Among 8 crystals that contain titanium, the search is for one with a density of 7.7 g/cm³ within 0.1 g/cm³, using MACE-MPA-0 calculations in MACE 0.3.16, one candidate at a time. For every candidate, the known mean atomic mass is given in the following table.

```json
[
  {"candidate": "Ti2Cr2CN3", "structure": "Cmmm", "mean atomic mass (u)": 31.7},
  {"candidate": "ZrTi2MoSi4", "structure": "Pm", "mean atomic mass (u)": 49.4},
  {"candidate": "TiVC2", "structure": "P4/mmm", "mean atomic mass (u)": 30.7},
  {"candidate": "ZrTi3Si2Ge2", "structure": "Pm", "mean atomic mass (u)": 54.5},
  {"candidate": "TiTaSi4", "structure": "C2/m", "mean atomic mass (u)": 56.9},
  {"candidate": "Ti5Al2C3", "structure": "R-3m", "mean atomic mass (u)": 32.9},
  {"candidate": "TiTaN2", "structure": "R-3m", "mean atomic mass (u)": 64.2},
  {"candidate": "TiNiSiGe", "structure": "Pm", "mean atomic mass (u)": 51.8}
]
```

The choice draws on earlier results for crystals that contain titanium: those with a higher mean atomic mass mostly show a higher density. Starting with ZrTi3Si2Ge2, the calculation gives 5.6 g/cm³. Too low. Next comes TiTaN2, whose mean atomic mass is higher, at 64.2 u, and its result is 10.6 g/cm³. The last two results, joined by a straight line, point to a mean atomic mass near 58.6 u. Next is TiTaSi4, whose mean atomic mass of 56.9 u is closest, and it gives 6.5 g/cm³. After three runs, the screen ends without a match. Going by the results so far and the rule that guided the search, the wanted crystal should have a mean atomic mass between 56.9 u and 64.2 u, yet none of the untried candidates falls in that range. The closest result was that of TiTaSi4, with 6.5 g/cm³.